Which of the crystals that contain oxygen has the volume per atom I need

The question is which of 8 crystals that contain oxygen has a volume per atom of 13.5 Å³, within 0.3 Å³. I calculated candidates one at a time using RPBE+D4 in GPAW 26.7.0.

The candidates, with their known mean atomic mass:

| candidate | mean atomic mass (u) |
|---|---|
| SrO (rock salt) | 51.81 |
| CdO (rock salt) | 64.20 |
| Sr3SnO (Pm-3m) | 79.51 |
| Cu2O (Pn-3m) | 47.70 |
| CuO (WC type) | 39.77 |
| ZnO (wurtzite) | 40.69 |
| BaTiO3 (P4mm) | 46.64 |
| NiO (rock salt) | 37.35 |

I chose the next candidate using a trend from earlier results for crystals that contain oxygen: where the mean atomic mass is higher, the volume per atom is mostly larger as well.

I began with ZnO and got 12.2 Å³.

Since the result is below the target, I picked BaTiO3, with a higher mean atomic mass of 46.64 u. Its result is 13.3 Å³.

This crystal is the match, and the search is finished after two runs.